We look for the biaxial strain in the (0001) plane that brings the in-plane stress of BN (P-6m2) to 19.6 GPa. A deviation of 3.0 GPa is allowed. The method is GFN1-xTB, in tblite. The available settings are -3, -1.5, +1.5 and +3 %, and no others.

The calculation at +3 % comes first. It gives 27.6 GPa. So far the value is too high. Since more stretching needs more tensile stress, we move to -1.5 %. The result is -17.5 GPa. A linear estimate from the last two runs gives about +2.2 %. The closest setting we can use is +1.5 %. The result is 14.9 GPa. The results for +1.5 % and +3 % bracket 19.6 GPa. Both miss the tolerance. We report +1.5 % as the closest, with 14.9 GPa. A straight line through the two results gives about +2.1 % for the target.